### Searching crystals of space group Pmc2_1 for a given mean nearest-neighbour distance

We search 13 crystals of space group Pmc2_1 for a mean nearest-neighbour distance of 3.233 Å, allowing 0.030 Å. The candidates are calculated one after another with PET-OMAD-S+D3(BJ), using UPET 0.3.1.

Each candidate's mean atomic mass is already available, as the table shows.

```json
[
  {"candidate": "InAlN2", "mean atomic mass (u)": 42},
  {"candidate": "Ga3InN4", "mean atomic mass (u)": 48},
  {"candidate": "TaNbO5", "mean atomic mass (u)": 51},
  {"candidate": "W2SeS3", "mean atomic mass (u)": 90},
  {"candidate": "TaVO5", "mean atomic mass (u)": 45},
  {"candidate": "Ga3AlN4", "mean atomic mass (u)": 37},
  {"candidate": "Cs2SnPbI6", "mean atomic mass (u)": 135},
  {"candidate": "GaInN2", "mean atomic mass (u)": 53},
  {"candidate": "ZnCd3Se4", "mean atomic mass (u)": 90},
  {"candidate": "YGaN2", "mean atomic mass (u)": 47},
  {"candidate": "ScGaN2", "mean atomic mass (u)": 36},
  {"candidate": "ZrHfPb2S6", "mean atomic mass (u)": 88},
  {"candidate": "AlBN2", "mean atomic mass (u)": 16}
]
```

In crystals of space group Pmc2_1, as earlier results show, the mean nearest-neighbour distance is mostly larger where the mean atomic mass is higher. This points to which candidate to take.

1. First, Ga3AlN4 is calculated. The result is 1.908 Å.
2. The value falls short of the target, which points to a crystal with a higher mean atomic mass. Cs2SnPbI6 has 135 u, and its calculation gives 3.219 Å.

No further crystals need to be checked, since this one is within the tolerance of the target.